# Among films that contain selenium: a crystal with a specified electron affinity

One candidate at a time, the electron affinity of 12 films that contain selenium is calculated with PBE+D3 in CP2K 2026.2 until one comes to 3.879 eV within 0.030 eV. Each structure had first been relaxed with PBEsol.

The band gap of each candidate, from earlier calculations, is listed below.

```json
[
  {"candidate": "Li2Ga2Se3S(010)", "crystal structure": "Cm", "film": "5.9 Å", "band gap (eV)": 1.54},
  {"candidate": "InCuSe2(110)", "crystal structure": "I-42d", "film": "6.1 Å", "band gap (eV)": 0.69},
  {"candidate": "Mg2Zn2TeSe3(11-20)", "crystal structure": "–", "film": "8 Å, Te at the surface", "band gap (eV)": 2.21},
  {"candidate": "Zn2SeS(11-20)", "crystal structure": "P3m1", "film": "7.8 Å", "band gap (eV)": 2.48},
  {"candidate": "CdHgTeSe(11-20)", "crystal structure": "R3m", "film": "4.5 Å", "band gap (eV)": 1.65},
  {"candidate": "Zn2Cd2TeSe3(010)", "crystal structure": "Cm", "film": "8.4 Å", "band gap (eV)": 1.66},
  {"candidate": "Mg2Zn2Se3O(11-20)", "crystal structure": "–", "film": "8 Å, O at the surface", "band gap (eV)": 1.67},
  {"candidate": "Hg6Te5Se(010)", "crystal structure": "Cm", "film": "6.8 Å", "band gap (eV)": 0.78},
  {"candidate": "Cd2TeSe(11-20)", "crystal structure": "R3m", "film": "6.7 Å", "band gap (eV)": 1.52},
  {"candidate": "MgZnSe2(11-20)", "crystal structure": "–", "film": "8 Å, Se at the surface", "band gap (eV)": 2.29},
  {"candidate": "LaBiSe2O(100)", "crystal structure": "P4/nmm", "film": "4.1 Å", "band gap (eV)": 1.02},
  {"candidate": "Hg2SeS(11-20)", "crystal structure": "P3m1", "film": "6.4 Å", "band gap (eV)": 1.28}
]
```

The choice is guided by earlier results for films that contain selenium: where the band gap is larger, the electron affinity is mostly smaller.

First comes Hg6Te5Se(010). Its electron affinity is 4.070 eV. That is too high. The next candidate has a larger band gap: LaBiSe2O(100) (1.02 eV), which gives 4.272 eV. Against the rule of thumb, LaBiSe2O(100) lands further from the target. The band gap alone does not decide the outcome, and the search goes on. As the value is above the target, Mg2Zn2Se3O(11-20) is chosen next for its larger band gap of 1.67 eV. It yields 3.748 eV. The straight line through the two latest results meets the target at a band gap near 1.51 eV. The next candidate, Cd2TeSe(11-20) (1.52 eV), returns 3.869 eV. That matches the target of 3.879 eV within the tolerance, so this is the crystal looked for, found after four runs.